Among 11 crystals of space group Imm2, which one has a band gap of 1.642 eV, to within 0.060 eV? Each candidate is calculated in turn with RPBE, using Quantum ESPRESSO. Structural relaxation was done beforehand, with PBEsol. For every candidate, the mean atomic mass is already known and is given in the following table.

```
candidate,mean atomic mass (u)
Mg2Hg3O5,73.0
BaSrTi2O6,41.7
TaNbP2,84.0
Mg2Hg3Se5,104.5
Mg2Zn3O5,32.5
Mg2Hg3Te5,128.8
TaNbN2,75.5
BaSrBi,144.6
Mg2Hg3S5,81.1
AlGa2AsP2,50.5
BaTi2SnO6,44.8
```

In earlier results for crystals of space group Imm2, crystals with a higher mean atomic mass have usually had a smaller band gap. The search makes use of this trend.

The first candidate is Mg2Hg3O5, whose band gap comes out at 0.000 eV.

The value lies below the target, and the next choice is therefore Mg2Zn3O5, with a lower mean atomic mass of 32.5 u. Its result is 1.612 eV.

As this falls within the tolerance, the search ends with this crystal, after two runs in total.